Finding the share of C replaced by Si that gives C (diamond) the wanted mean nearest-neighbour distance

To find the share of C replaced by Si that brings the mean nearest-neighbour distance of C (diamond) to 1.996 Å, within a tolerance of 0.020 Å, a sequence of PET-MAD-S 1.6 calculations was run with UPET. It should be kept in mind that the available settings are limited to 0, 25, 62.5, 75 and 100 %.

A calculation at 75 % provides the starting value of 2.045 Å. Being too high, the value calls for a second run to find the direction, and at 100 % this yields 2.358 Å.

Since the last step led away from the target, the calculation is placed on the other side at 62.5 % and returns 1.985 Å. As this result falls within the tolerance around the target of 1.996 Å, the search stopped at this point.